## Adjustment of the thickness of a film with (11-20) faces to reach a chosen ionisation energy for Al4Sb2AsP (R3m)

At what thickness of a film with (11-20) faces does the ionisation energy of Al4Sb2AsP (R3m) reach 5.418 eV, to within 0.020 eV? This is answered with a series of PBE calculations in Quantum ESPRESSO 7.5. The permitted settings are fixed at 4.2, 6.3, 8.4 and 10.5 Å, and no other values can be requested.

We start at 8.4 Å, which gives 5.075 eV.

This is too low, and one run does not show which way to go, so a second run is made at 4.2 Å. It gives 5.430 eV. The result is close enough to 5.418 eV, and the search stops here after two runs.